On the biaxial strain in the (0001) plane required for a target density in WMoSe4 (P-6m2)

The aim is to find the biaxial strain in the (0001) plane that brings the density of WMoSe4 (P-6m2) to 8.361 g/cm³ within 0.030 g/cm³, using GFN1-xTB calculations performed in tblite 0.8.0. The available runs are restricted to the settings 0, +1.2, +2.4 and +3.6 %.

Starting at 0 %, the calculation returns 8.520 g/cm³.

It is known that stretching a crystal usually lowers its density. With the present value too high, the appropriate next setting is +2.4 %, and it gives 8.180 g/cm³.

A straight line through the last two runs reaches the target at about +1.1 %. The nearest available setting is +1.2 %, which gives 8.346 g/cm³.

With this result the target of 8.361 g/cm³ is met within the tolerance, and the search ends.